It was to be determined which of 15 point defects in crystals that contain nitrogen has a maximum gap near the Fermi level of 1.489 eV within 0.100 eV. Candidates were calculated one after the other using the unnamed code at the PBEsol level. Values of distance to the site's neighbours from earlier calculations are collected below for all candidates.

| candidate | crystal structure | defect | mean distance to neighbours (Å) |
|---|---|---|---|
| Sc5InN6 | C2/m | C-doped, cell of 24 atoms | 2.267 |
| TaNO | C2/m | Bi-doped, cell of 48 atoms | 2.194 |
| SiN2 | Pa-3 | Na-doped, cell of 48 atoms | 2.123 |
| Sn3N4 | P31c | Ce-doped, cell of 28 atoms | 2.195 |
| LiGe2N3 | Cmc2_1 | Al-doped, cell of 36 atoms | 1.869 |
| Y2Sc2InN5 | R3m | C-doped, cell of 30 atoms | 2.369 |
| MgGa2GeN4 | I-4 | Sc-doped, cell of 40 atoms | 2.047 |
| Sc2InN3 | P-3m1 | Cd-doped, cell of 48 atoms | 2.372 |
| GaN | wurtzite | 6.25% O, +2% biaxial strain in the (0001) plane | 2.044 |
| AgBC4N4 | P-43m | Se-doped, cell of 40 atoms | 1.688 |
| YScGaN3 | P3m1 | 16.7% Ge | 2.131 |
| Si3N4 | P31c | Au-doped, cell of 28 atoms | 2.067 |
| AlGa7N8 | Cm | Si-doped, cell of 48 atoms | 2.250 |
| Ge3N4 | Fd-3m | 3.12% C | 1.981 |
| Sc3Ga2InN6 | Cm | Si-doped, cell of 24 atoms | 2.015 |

Earlier results for point defects in crystals that contain nitrogen show that those with a larger distance to the site's neighbours mostly have a smaller maximum gap near the Fermi level. This is used to guide the choice of candidates. The calculations began with Si-doped AlGa7N8, whose maximum gap near the Fermi level came out as 0.913 eV. The value falls short of the target. Accordingly, YScGaN3 with 16.7% Ge, whose distance to the site's neighbours is smaller at 2.131 Å, was calculated next and yielded 0.553 eV. Against expectation, the value for YScGaN3 with 16.7% Ge lies further from the target. Evidently the distance to the site's neighbours does not determine the outcome alone. The search was continued. Since the last result was too low, a candidate with a smaller distance to the site's neighbours was taken. For Ge3N4 with 3.12% C (1.981 Å), 1.582 eV was obtained. The target of 1.489 eV is thus met within the tolerance, and the search is concluded after three runs.